The biaxial strain in the (0001) plane at which the Fermi velocity of IrTe2 (CdI2 type) reaches 5.729 ×10⁵ m/s, within 0.020 ×10⁵ m/s, is sought. It is determined by calculations with PBE+D3(BJ) in VASP. Runs are limited to the following settings: 0, +1, +2 and +3 %.

The initial run is carried out at 0 % and gives 6.054 ×10⁵ m/s.

At the outermost setting used in the first run, the value came out too high, which leaves only the settings on one side. Of these, +2 % is taken next and gives 5.728 ×10⁵ m/s. The tolerance is met, and no further runs are needed. In all, two runs were made.